The question was at which strain along [11-20] under uniaxial stress the volume per atom of ZnTe (wurtzite) reaches 28.190 Å³, within 0.020 Å³. It was answered by calculations with Stillinger-Weber in LAMMPS. Calculations are restricted to the settings -2, -1, 0, +1 and +2 %, and no others can be run.

A value of 28.387 Å³ was obtained from the first run, at 0 %. Because the result so far was too high and stretching a crystal usually gives it more volume, -1 % was chosen next. It gave 28.285 Å³. A linear estimate from the last two runs puts the target at about -1.9 %, so the nearest setting available, -2 %, was used next. It gave 28.187 Å³. With this result the target of 28.190 Å³ is reached within the tolerance, and the search was ended after three runs.